Which of 14 crystals of space group P-3m1 has a maximum zone-centre phonon frequency without LO shift of 614 cm⁻¹, within 30 cm⁻¹? To answer this, the maximum zone-centre phonon frequency without LO shift is calculated for one candidate at a time with PBEsol in VASP 6.6.1.

Previous calculations give the bulk modulus for each of the candidates. These values are set out in the table that follows.

```
candidate,bulk modulus (GPa)
Ti2NCl,138.07
CrMoN2,379.21
LaYAl2O6,168.49
InAg2Au,103.36
Ba2SnS3,50.93
La2O3,124.14
CaMg2Bi2,38.29
WMoN2,396.67
Ti3CN2,287.73
Rb2PtC2,40.28
LaIn2N3,151.88
CaPb2P2,34.38
Ca2MgO3,125.94
Y3Mg2Sn,54.01
```

The choice is guided by earlier results for crystals of space group P-3m1: within that group, those with a higher bulk modulus mostly show a higher maximum zone-centre phonon frequency without LO shift.

The first calculation, for CrMoN2, yields 650 cm⁻¹.

Since the result exceeds the target, Ti3CN2 is chosen next for its lower bulk modulus of 287.73 GPa. Its value is 663 cm⁻¹.

This goes against the rule of thumb: Ti3CN2 lies further from the target, showing that bulk modulus is not the whole story. The search goes on. Since the result exceeds the target, LaYAl2O6 is chosen next for its lower bulk modulus of 168.49 GPa. Its value is 874 cm⁻¹.

The result for LaYAl2O6 moved away from the target, against the rule of thumb, so bulk modulus is not all that counts. The search continues. Since the result exceeds the target, InAg2Au is chosen next for its lower bulk modulus of 103.36 GPa. Its value is 168 cm⁻¹.

On a straight line through the two latest results, the target corresponds to a bulk modulus of about 144.50 GPa. Among the remaining candidates Ti2NCl is nearest, with 138.07 GPa. Its value is 585 cm⁻¹.

The search therefore ends here, after five runs, with this crystal as the answer.